Question: at which pressure does the lattice parameter c of CO2 (rutile) reach 4.623 Å, within 0.020 Å? Calculations with HSE06+D3 in VASP are used to answer it. Runs are available only at 0, 1, 2 and 4 GPa.

At 0 GPa, the starting point, the result is 4.818 Å. The value so far is too high. Since pressure usually shortens the lattice parameters, the next run moves to 1 GPa, which gives 4.694 Å. A straight line through the last two runs reaches the target at about 1.6 GPa. The nearest available setting is 2 GPa, which gives 4.611 Å. Since this is within tolerance, the search ends after three runs.